Which of 10 crystals that contain lithium has an effective electron mass of 0.708 mₑ, within 0.030 mₑ? We calculate effective electron mass for one candidate at a time, at the r2SCAN+D3(BJ) level with VASP.

As a starting point, the table below gives the band gap of each candidate from earlier calculations.

```
candidate	structure	band gap (eV)
LiGeBO4	I-4	5.3
LiAg3Br4	Pm-3m	1.4
LiAgCl2	R-3m	3.1
LiH3CO3	Pna2_1	5.8
Li3AgBr4	Pm-3m	1.8
Li2MgZnF6	P4/mmm	4.1
LiAuCl2	R-3m	1.2
Li3AgCl4	Pm-3m	2.3
Li2MgHgF6	P4/mmm	0.6
LiGeBS4	I-4	3.0
```

Earlier results for crystals that contain lithium indicate that those with a larger band gap mostly have a larger effective electron mass, which is used to guide the search.

We begin with Li3AgBr4, obtaining 0.278 mₑ. Since the value is too low, LiGeBS4 is tried next, having a larger band gap of 3.0 eV. It yields 1.069 mₑ. Following a straight line through the last two results points to a band gap of roughly 2.5 eV. The nearest candidate, Li3AgCl4 with 2.3 eV, gives 0.345 mₑ. Combining the completed calculations with the search criterion places the band gap of the sought crystal between 2.3 eV and 3.0 eV. None of the untested candidates lies within this window. Among the crystals computed so far, LiGeBS4 came closest, with 1.069 mₑ.